Which of 15 films that contain aluminium has an electron affinity of 2.71 eV, within 0.07 eV? To answer this, the electron affinity is calculated with r2SCAN+D3(BJ) in VASP for one candidate after another. Before these calculations, the structures were relaxed with r2SCAN. The table below lists the band gap of every candidate, taken from earlier calculations.

```
candidate,crystal structure,film,band gap (eV)
AlInSbP(11-20),R3m,8.5 Å,1.39
AlN(10-10),wurtzite,8.1 Å,3.07
Al2GaSb2As(100),Imm2,4.3 Å,1.81
Al4SbAs2P(11-20),P3m1,10.2 Å,1.40
AlIn2Sb2As(010),Imm2,19.8 Å,0.68
Al3SbPN(010),Cm,5.4 Å,0.65
AlGaSbAs(11-20),R3m,6.3 Å,0.36
NaAlSi(100),P4/nmm,12.3 Å,0.17
Al2InSb3(100),Imm2,8.9 Å,1.07
AlGa2As3(11-20),P3m1,10.0 Å,1.09
Al2SbP(11-20),P3m1,18.4 Å,1.00
Al3GaIn2As3P3(010),Cm,18.2 Å,1.45
AlIn2P3(010),Cc,3.5 Å,2.56
AlInP2(100),P-4m2,18.0 Å,1.38
AlAs(110),zinc blende,6.0 Å,0.63
```

Since earlier results for films that contain aluminium mostly pair a larger band gap with a smaller electron affinity, the band gap of each candidate serves as a guide to its electron affinity.

Starting with Al3GaIn2As3P3(010), the calculated electron affinity is 4.04 eV. That is too high. A candidate with a larger band gap is needed, so AlIn2P3(010) (2.56 eV) comes next and gives 3.18 eV. Since the value is too high, the next choice is AlN(10-10), with a larger band gap of 3.07 eV. The result is 2.73 eV. That value is close enough to 2.71 eV, so this crystal is the one sought, found after three runs.